Which of the crystals of three elements has the required minimum direct gap

The problem is to find which of 10 crystals of three elements has a minimum direct gap of 0.92 eV, within 0.08 eV. The minimum direct gap is calculated with HSEsol in VASP, for one candidate at a time. The geometries were not optimized anew: they had been relaxed beforehand with r2SCAN+D3(BJ). For all candidates, the mean atomic mass is known in advance. The values are as follows.

| candidate | structure | mean atomic mass (u) |
|---|---|---|
| Cu2SO4 | P2/c | 31.88 |
| MoTeSe | Pmn2_1 | 100.84 |
| Ga2TeSe | P-6m2 | 86.50 |
| Sb4Te5Se | C2/m | 120.40 |
| MoSnS4 | P-6m2 | 57.15 |
| WMoS4 | Cm | 68.01 |
| BiTeCl | P6_3mc | 124.01 |
| HfPtS4 | P2/m | 83.64 |
| ZrSn3Se8 | P-3m1 | 89.93 |
| InSbS | C2/m | 89.55 |

Since earlier results for crystals of three elements show that a higher mean atomic mass mostly accompanies a smaller minimum direct gap, we let the mean atomic mass guide the choice.

1. The search starts at Sb4Te5Se, whose calculated minimum direct gap is 0.18 eV.
2. Too low a value calls for a lower mean atomic mass. The next candidate is ZrSn3Se8, at 89.93 u, and it yields 0.82 eV.
3. A straight line through the last two results puts the target at a mean atomic mass of about 85.17 u. Of the remaining candidates, Ga2TeSe comes nearest (86.50 u), and it gives 0.88 eV.

The result matches the target of 0.92 eV within the tolerance, so this is the crystal we were looking for.